We have 12 crystals that contain magnesium, and we want the one whose effective electron mass comes to 0.060 mₑ, give or take 0.009 mₑ. Each candidate gets its own PBEsol calculation in FLEUR. The crystal structures were relaxed beforehand with r2SCAN, and these calculations start from those structures.

The table below lists the minimum direct gap for each candidate, taken from earlier calculations.

\begin{tabular}{lr}
\hline
candidate & minimum direct gap (eV) \\
\hline
MgTiO3 (R3c) & 3.628 \\
Mg2TaAlO6 (Fm-3m) & 1.651 \\
SrMgSe2 (P4/mmm) & 0.842 \\
KMgBi (P4/nmm) & 0.421 \\
SrMgO2 (P4/mmm) & 1.888 \\
MgCdSeS (Pmm2) & 1.522 \\
SrMgS2 (P4/mmm) & 1.522 \\
Mg2ZnCdO4 (P3m1) & 0.794 \\
RbMgSb (P4/nmm) & 1.133 \\
Mg5Zn2O7 (C2/m) & 3.633 \\
SrMgTe2 (R-3m) & 1.903 \\
CsMgSb (P4/nmm) & 0.882 \\
\hline
\end{tabular}

For crystals that contain magnesium, earlier results suggest that a larger minimum direct gap mostly goes with a larger effective electron mass. That tells us which candidate to try.

The first candidate is MgTiO3, which gives 1.877 mₑ. The result exceeds the target. The next choice, KMgBi, has a smaller minimum direct gap of 0.421 eV and gives 0.055 mₑ. So this crystal is the one we wanted, and we are done.